This search looks for a crystal with an elastic constant C11 of 30.2 GPa, within 4.0 GPa, among 12 crystals that contain lithium. Each candidate is calculated separately with PET-OMat-S as implemented in UPET 0.3.1. Values of mean nearest-neighbour distance for the candidates, as obtained in earlier calculations, are collected below.

```
candidate     structure  mean nearest-neighbour distance (Å)
LiScCoH5         P4/nmm                               1.7210
SrLiGaP2          I-4m2                               2.6326
Li2S       antifluorite                               2.4670
Li2Pt          P6_3/mmc                               2.5131
LiInSe2           I-42d                               2.5874
LiCeBi     half-Heusler                               2.9790
Li6CoSn2          P-62m                               2.7668
Li3In             Fm-3m                               2.8725
LiIn2Ir         Heusler                               2.8337
LiCo2O4          spinel                               1.9087
Na5Li3            Im-3m                               3.4085
Li2AgAu         Heusler                               2.7251
```

Among crystals that contain lithium, a larger mean nearest-neighbour distance has in earlier results mostly gone with a lower elastic constant C11, and the choice is made accordingly. For the first candidate, LiInSe2, the elastic constant C11 comes out as 40.6 GPa. The result is too high. The next candidate therefore has a larger mean nearest-neighbour distance: Li2AgAu, at 2.7251 Å, which gives 49.5 GPa. The value for Li2AgAu runs counter to the rule of thumb and moves away from the target. Factors other than the mean nearest-neighbour distance evidently contribute, and further candidates are examined. Since the value exceeds the target, the search moves to a larger mean nearest-neighbour distance and takes Li3In (2.8725 Å). Its result is 33.0 GPa. The result agrees with the target of 30.2 GPa within the tolerance, and this crystal is therefore the one that was sought.